## On the biaxial strain in the (0001) plane required for a given volume per atom in Ti3NiS6 (R-3)

Using SIESTA and AM05, a series of runs was performed on Ti3NiS6 (R-3) to locate the biaxial strain in the (0001) plane at which its volume per atom equals 16.6 Å³ within 0.1 Å³. Calculations are available only at -0.8, 0, +0.8 and +1.6 %.

A first calculation at 0 % gives a value of 16.2 Å³. The result up to this point is too low. Given that stretching a crystal usually gives it more volume, the setting +0.8 % is taken next, and it gives 16.4 Å³. According to a straight line through the last two values, the target should be met at roughly +1.60 %. The run at +1.6 %, the nearest setting available, gives 16.6 Å³. The tolerance is satisfied with this run, which concludes the search after three runs.